This search concerns Ti4AlInO2 (P-6m2). We want the biaxial strain in the (10-10) plane at which its in-plane stress is -2.0 GPa, within 0.2 GPa. All runs use CHGNet 0.3.0 in the chgnet package. Pick the setting from this list: -1.6, -0.8, +0.8 and +1.6 %. Other values cannot be run.

We start at +0.8 %. The result is 0.9 GPa. The value so far is too high. Since more stretching needs more tensile stress, we move to -1.6 %. It gives -1.9 GPa. This is close enough to -2.0 GPa. We stop after two runs.